Among 13 crystals of three elements, which one reaches a band gap of 1.48 eV, within 0.10 eV? We calculate the band gap with PBE+D3 in CP2K, candidate by candidate. For each candidate, earlier calculations provide the formation energy. These values are collected below.

| candidate | structure | formation energy (eV/atom) |
|---|---|---|
| SiCO4 | P2_1 | −1.729 |
| In3As2P | P3m1 | −0.243 |
| ZnHg2Te3 | I-4m2 | −0.306 |
| GeCO4 | P2_1 | −1.156 |
| Sb2Te2S | R3m | −0.148 |
| Al2SbAs | P3m1 | −0.292 |
| ZnAl2S4 | I-4 | −1.171 |
| In2BSb3 | Imm2 | 0.185 |
| CaAl2In2 | Imm2 | −0.181 |
| SrSbSe3 | R-3 | −0.786 |
| Rb2SnI6 | Fm-3m | −1.249 |
| MgSbSe3 | R-3 | −0.463 |
| KIO3 | P1 | −0.863 |

Among crystals of three elements, a higher formation energy mostly goes with a smaller band gap. Earlier results show this. It guides which candidate to try next.

We calculate ZnHg2Te3 first. Its band gap is 0.00 eV. The last result is too low. So the next candidate has a lower formation energy: SrSbSe3, at −0.786 eV/atom. It gives 1.21 eV. Drawing a straight line through the last two results gives about −0.893 eV/atom for the formation energy. Of those left, KIO3 (−0.863 eV/atom) is nearest: 2.14 eV. The search ends here without a match. From the results so far and the rule that guided the search, the wanted crystal should have a formation energy between −0.863 eV/atom and −0.786 eV/atom. None of the untried candidates has a formation energy in that range. The closest result was that of SrSbSe3, at 1.21 eV.